Goal: find a crystal among 15 crystals of space group C2 with a Debye temperature of 269.83 K ± 20.00 K. Each candidate gets its own MACE-MPA-0+D3(BJ) run in MACE.

Here is the volume per atom for each candidate, taken from earlier calculations.

```
candidate      volume per atom (Å³)
K2BiSbO4                     18.590
LaScSi2O7                    12.807
In2Cu2TeS3                   23.031
MgSc4HfIn2O12                14.158
Hg3TeS2                      26.205
Ge2CO6                       11.433
Zn2Sn2As3P                   24.545
Si2GePbO8                    14.941
GeC3O8                        9.156
Al2Ag2SeS3                   21.704
LaAlSi2O7                    11.603
Ti2CO6                       13.352
SiSn2PbO8                    13.844
In2CdSe2S2                   27.053
Hg3SeS2                      24.837
```

For crystals of space group C2, previous results show the Debye temperature is mostly lower where the volume per atom is larger. We use this to pick the next candidate.

Starting with Hg3SeS2, the calculated Debye temperature is 145.09 K.

That's too low, so next is a crystal with a smaller volume per atom: Al2Ag2SeS3, at 21.704 Å³. It gives 217.24 K.

A straight line through the last two results puts the target at a volume per atom of about 19.420 Å³. Among the remaining candidates, K2BiSbO4 comes nearest, at 18.590 Å³. It gives 239.81 K.

The last two results, joined by a straight line, point to a volume per atom of about 14.448 Å³. Among the candidates left, MgSc4HfIn2O12 is nearest, with 14.158 Å³, and gives 312.45 K.

A linear estimate from the two most recent results suggests a volume per atom of approximately 16.758 Å³. The nearest remaining candidate is Si2GePbO8, with 14.941 Å³, which yields 261.93 K.

That is the one. Finished after five runs.